Finding the pressure that gives LaLuAl2O6 (P4/mmm) a chosen mean nearest-neighbour distance

The question here is at which pressure the mean nearest-neighbour distance of LaLuAl2O6 (P4/mmm) reaches 1.97 Å, within 0.01 Å. I answered it with PET-OMAD-S calculations in UPET 0.3.1. We were limited to runs at 0, 3, 6 and 12 GPa.

I started at 0 GPa. This gives 2.01 Å. So far the result is too high. Since pressure usually brings the atoms closer together, the next setting should be 6 GPa. The run with 6 GPa gives 1.99 Å.

The last two runs define a straight line. This line reaches the target at roughly 12.0 GPa. The run at the nearest setting, 12 GPa, gives 1.97 Å. This meets the target of 1.97 Å. The answer is 12 GPa, with 1.97 Å. It took three runs in total.